## Finding the biaxial strain in the (100) plane that gives HfO2 (P4_2/nmc) a target effective electron mass

I look for the biaxial strain in the (100) plane at which the effective electron mass of HfO2 (P4_2/nmc) comes to 0.773 mₑ, within 0.005 mₑ, using PBEsol in VASP 6.6.1. Only the settings -3.6, -2.4, -1.2 and 0 % can be calculated here.

My first run is at 0 % and yields 0.840 mₑ.

At the extreme setting used first, the computed value is too high. The remaining settings lie on a single side, and −1.2 % is taken next. It gives 0.770 mₑ. With this, the search is done. The result is within the tolerance, and it took two runs.